## Si3Sn (P3m1): adjusting the biaxial strain in the (0001) plane to obtain a set in-plane stress

The aim of this part was to find the biaxial strain in the (0001) plane at which the in-plane stress of Si3Sn (P3m1) reached -1.10 GPa, within 0.20 GPa. To answer this, calculations were run with PET-OMAD-S in UPET 0.3.1. The only settings at which runs could be carried out were -1.6, -0.8, +0.8 and +1.6 %.

A first run was made at +0.8 %. It gave 1.16 GPa. At this point the value was too high. From physics, more stretching needs more tensile stress. Following this, -1.6 % was run next and gave -2.66 GPa. The last two runs, joined by a straight line, pointed to about -0.62 %. Since the nearest available setting was -0.8 %, the run was made there. It gave -1.23 GPa. Since this lay within the tolerance, no further runs were needed, and three runs had been made in total.

For reference, the runs from this section were collected in the following table in the order they were made.

| strain (%) | in-plane stress (GPa) |
|---|---|
| 0.8 | 1.16 |
| -1.6 | -2.66 |
| -0.8 | -1.23 |